We search 15 crystals that contain caesium for a band gap of 1.1 eV, within 0.2 eV. Candidates are calculated one by one with revTPSS in VASP. All crystal structures had been relaxed with r2SCAN before these calculations.

The candidates and their known mean atomic mass are as follows.

```
candidate     structure  mean atomic mass (u)
Cs2SnPCl          P-6m2                  90.2
Cs2AuSbI6        P4/mmm                 134.6
Cs2InAgI6         Fm-3m                 125.0
CsMgCl3            R-3m                  52.7
CsClO4            F-43m                  38.7
Cs4Ge3S3           Fmm2                  84.6
Cs2HfPCl          P-6m2                 102.1
Cs2SnPbBr6       P4/mmm                 107.1
CsRbAg2F6        P4/mmm                  54.8
Cs3Bi          P6_3/mmc                 151.9
Cs3Mg3Br5Cl4        P-1                  67.5
CsSnICl2         P4/mmm                  89.9
Cs4ZnAsP            R3m                 100.4
Cs3Mg3Br7Cl2       C2/m                  73.5
CsSnI2Cl         P4/mmm                 108.2
```

Earlier results on crystals that contain caesium show mean atomic mass and band gap moving in opposite directions in most cases. So a higher mean atomic mass points to a smaller band gap. Starting with CsSnI2Cl, we obtain 0.4 eV. This lies below the target. We move to a lower mean atomic mass and pick Cs4ZnAsP (100.4 u). It gives 1.0 eV. The target was 1.1 eV, and this crystal meets it. We stop after two runs.